Target: a band gap of 2.90 eV, within 0.10 eV. Candidates: 15 crystals that contain gallium. Method: PBEsol in GPAW 26.7.0, one crystal per run. Before these calculations, all structures had been relaxed with r2SCAN. The candidates and their known mean atomic mass are listed below.

| candidate | mean atomic mass (u) |
|---|---|
| GaSb (rock salt) | 95.74 |
| Na2AlGaF8 (Amm2) | 24.56 |
| HfGa2Ag (P4/mmm) | 106.45 |
| Ga3As2P (Cm) | 65.00 |
| ZnGa2In2CuO8 (Pm) | 44.71 |
| GaAlN2 (P-4m2) | 31.18 |
| ZnGaNO (Pmc2_1) | 41.28 |
| Ga5As4P (Cm) | 67.93 |
| Ga4Te2Se3S (Cm) | 80.31 |
| Al2Ga2SbAs2P (Ama2) | 62.00 |
| GaCuSeS (P-4) | 61.08 |
| Sc3GaInN5 (I4mm) | 38.94 |
| ZnGaAsS (R3m) | 60.52 |
| GaIn2SbAs2 (I-4m2) | 95.16 |
| AlGaIn2P4 (Cm) | 56.28 |

For crystals that contain gallium, previous results indicate that the band gap mostly falls as the mean atomic mass rises: a higher mean atomic mass tends to mean a smaller band gap. The choice of candidate follows this trend.

Starting with ZnGa2In2CuO8, we obtain 0.00 eV. That is below the target, so the next candidate should have a lower mean atomic mass: Na2AlGaF8, whose mean atomic mass is 24.56 u. It gives 5.58 eV. According to a straight line through the two most recent results, the target corresponds to a mean atomic mass of about 34.24 u. The candidate closest to this value is GaAlN2, with 31.18 u, and it produces 2.88 eV. That meets the requirement, and this crystal is the one the search was after. The search took three runs.